The uniaxial stress of MgZn3O4 (P-43m) should come to 1.553 GPa, within 0.100 GPa. Runs with rigid-ion Morse in LAMMPS search for the strain along [001] under uniaxial stress that gives it. Calculations can be done at -3, -1.5, +1.5 and +3 % and at no other settings.

First run at −3 %: −0.965 GPa. Because more stretching needs more tensile stress, a value that is too low points to +1.5 % as the next setting. It gives 0.679 GPa. A straight line through the two latest runs hits the target at about +3.9 %. At +3 %, the nearest available setting, the result is 1.514 GPa. With 1.514 GPa at +3 %, the target is reached after three runs.